Calculations with r2SCAN, performed in VASP, are used to find the strain along [0001] under uniaxial stress at which Ga3AlN4 (P3m1) has a density of 5.48 g/cm³, allowing a deviation of 0.01 g/cm³. Calculations are available only at the settings -1.6, -0.8, 0, +0.8 and +1.6 %.

Starting at -0.8 %, the calculation produces 5.45 g/cm³. The value so far is too low. Since stretching a crystal usually lowers its density, the next run used -1.6 %, which gave 5.48 g/cm³. Since this value is within the tolerance of the target value, no further runs are needed.